# Adjusting biaxial strain in the (001) plane to obtain a given volume per atom for Sc2ZnO4 (spinel)

The question is at which biaxial strain in the (001) plane the volume per atom of Sc2ZnO4 (spinel) reaches 11.719 Å³, within 0.020 Å³. I answer it with rigid-ion Morse calculations in LAMMPS. I can run the calculations only at the following settings: -2, -1, 0, +1 and +2 %.

Run 1 is at 0 %. It gives 11.845 Å³. So far the value is too high. It is known that stretching a crystal usually gives it more volume. I therefore choose −2 % as the next setting and obtain 11.600 Å³.

I estimate the target at about −1.0 % with a straight line through the previous two runs. Running at −1 %, the nearest setting, I obtain 11.724 Å³. This meets the target of 11.719 Å³: at −1 %, the value is 11.724 Å³. The search took three runs.